### On the biaxial strain in the (0001) plane required for a target minimum direct gap in Ga2TeSe (P6_3mc)

The question addressed here is at which biaxial strain in the (0001) plane the minimum direct gap of Ga2TeSe (P6_3mc) equals 0.931 eV to within 0.030 eV. Calculations with r2SCAN+D3(BJ) in GPAW are used to answer it. The available runs are restricted to the settings -1.6, -0.8, 0, +0.8 and +1.6 %.

The first run, at -0.8 %, gives 1.079 eV.

The result lies above the target. To establish the direction, a second calculation is carried out at +0.8 %, which yields 0.788 eV.

Drawing a straight line through the two most recent results gives about +0.01 % for the target. The run at 0 %, the nearest available setting, gives 0.922 eV.

This lies within the tolerance, and the search is complete after three runs.